Finding the strain along [0001] under uniaxial stress that gives Mg2TiSiO6 (R3) a chosen maximum zone-centre phonon frequency without LO shift

This section records a search for the strain along [0001] under uniaxial stress at which the maximum zone-centre phonon frequency without LO shift of Mg2TiSiO6 (R3) equals 849.44 cm⁻¹ to within 1.00 cm⁻¹. All runs used rigid-ion Morse in LAMMPS. Calculations are possible at 0, +1, +2 and +3 % only, and at no other setting.

At 0 %, the first run gives 857.12 cm⁻¹. At the extreme setting used first, the result was too high. I therefore turned to the remaining side and ran +2 %, which gives 842.26 cm⁻¹. A straight line through the last two runs reaches the target at about +1.0 %. The nearest setting available is +1 %, which gives 849.69 cm⁻¹. This is within the tolerance, so I ended the search here.